## The biaxial strain in the (001) plane at which SnO2 (I4_1/amd) reaches a given maximum zone-centre phonon frequency without LO shift

To find the biaxial strain in the (001) plane at which SnO2 (I4_1/amd) has a maximum zone-centre phonon frequency without LO shift of 682.64 cm⁻¹ (within 5.00 cm⁻¹), calculations were run with r2SCAN using the unnamed code. The settings covered by the runs are -1.2, 0, +1.2 and +2.4 %. No other settings can be checked with this data.

The first setting tried is 0 %, and the result is 748.36 cm⁻¹. Since the value is too high and the direction is not yet known, a second run is made at +1.2 %. The result is 717.09 cm⁻¹. A straight line through the last two runs reaches the target at about +2.5 %. The nearest available setting is +2.4 %, which gives 686.04 cm⁻¹. This is within the tolerance, and the search ends after three runs.